## Matching a prescribed minimum direct gap within crystals that contain germanium

This section identifies which of 10 crystals that contain germanium has a minimum direct gap of 2.299 eV, within 0.100 eV. The minimum direct gap is calculated for one candidate at a time with PBEsol in VASP. Earlier calculations give the mean nearest-neighbour distance of each candidate, as listed in the following table.

```
candidate,structure,mean nearest-neighbour distance (Å)
Li4Ti2SiGeO10,P-4m2,1.776
Zr3Ge3N8,R3,1.898
ZnCu2GeS4,Pmn2_1,2.259
CdGePbTe4,I-4,2.712
Ge4SnTe2S3,R3m,2.709
MgGeO2,Pnma,1.909
NaTlGeF6,F-43m,2.000
Zr2GePbO6,P4/mmm,2.220
GeSnO2,P2_1/m,2.035
Ge3TeSeS,P3m1,2.689
```

Earlier results for crystals that contain germanium show that those with a larger mean nearest-neighbour distance mostly have a smaller minimum direct gap. This trend guides the choice of candidates.

Calculated first, CdGePbTe4 has a minimum direct gap of 0.861 eV.

Since the result is too low, ZnCu2GeS4 is chosen next for its smaller mean nearest-neighbour distance (2.259 Å). Its calculation yields 0.557 eV.

With ZnCu2GeS4, the result moves away from the target, which shows that the mean nearest-neighbour distance is not all that counts. The search is continued. A result below the target calls for a crystal with a smaller mean nearest-neighbour distance. The next candidate, Zr3Ge3N8 (1.898 Å), gives 2.328 eV.

This crystal is therefore the one sought, and the search ends.